## Crystals that contain germanium and the search for a wanted effective hole mass

This section searches 12 crystals that contain germanium for an effective hole mass of 0.183 mₑ, with a tolerance of 0.040 mₑ. We compute the effective hole mass of one candidate after another with LDA in CP2K 2026.2. We take the crystal structures from relaxations carried out beforehand with PBEsol. The table below lists the minimum direct gap for every candidate, taken from earlier calculations.

```
candidate   structure  minimum direct gap (eV)
Si11Ge           P3m1                      0.9
Ge3N2O3        Cmc2_1                      1.2
Mg2SiGeO6          R3                      4.7
Ge2OF2       P4_2/nmc                      2.7
Si4Ge             R3m                      1.3
CsGeBr3           R3m                      0.6
Si5Ge7             Cm                      0.6
Si3Ge3N8           Pm                      3.6
Ge2SnN4          Imma                      0.9
Si4GeSn          Imm2                      0.3
Ge2Pb3Te5        R-3m                      0.6
In2Ag2GeS6         Cc                      0.6
```

The choice of candidates draws on earlier results for crystals that contain germanium: within this group, a larger effective hole mass mostly accompanies a larger minimum direct gap.

1. A first calculation, for In2Ag2GeS6, returns 0.890 mₑ.
2. This result is too high, so we turn to a crystal with a smaller minimum direct gap: Si4GeSn, whose minimum direct gap is 0.3 eV. It gives 0.157 mₑ.

This crystal matches the target 0.183 mₑ and ends the search after two runs.